Biaxial strain in the (0001) plane required for a chosen band gap in AlGaSeS (P3m1)

The aim is to find the biaxial strain in the (0001) plane at which AlGaSeS (P3m1) has a band gap of 0.98 eV to within 0.01 eV, using PBEsol in GPAW. Relaxation of the structures had been done with PBE+D3(BJ) ahead of these runs. Only -1.2, 0, +1.2 and +2.4 % can be used as settings for the runs.

The run at +1.2 % comes out at 1.05 eV. The value lies above the target, so a second point at −1.2 % was calculated to fix the direction. It gives 1.20 eV. Linearly, the target should lie near +2.3 %. The closest setting available is +2.4 %, and it gives 0.98 eV. That meets the tolerance, and the search finishes after three runs.